### Finding the strain along [0001] under uniaxial stress at which Li3N (P6/mmm) has the desired mean nearest-neighbour distance

For Li3N (P6/mmm), the strain along [0001] under uniaxial stress is sought at which the mean nearest-neighbour distance equals 2.027 Å to within 0.001 Å. The calculations use BLYP in Quantum ESPRESSO. The available settings are limited to -1, -0.5, 0, +0.5 and +1 %, and no runs can be made at other values.

The first run, at 0 %, gives 2.023 Å. The value obtained is too low. Physically, stretching a crystal usually moves its atoms apart. The search accordingly proceeds to +0.5 %, with a result of 2.028 Å.

This agrees with the target of 2.027 Å within the tolerance. The search stops. An interpolation between the runs places the exact target of 2.027 Å at about +0.400 %.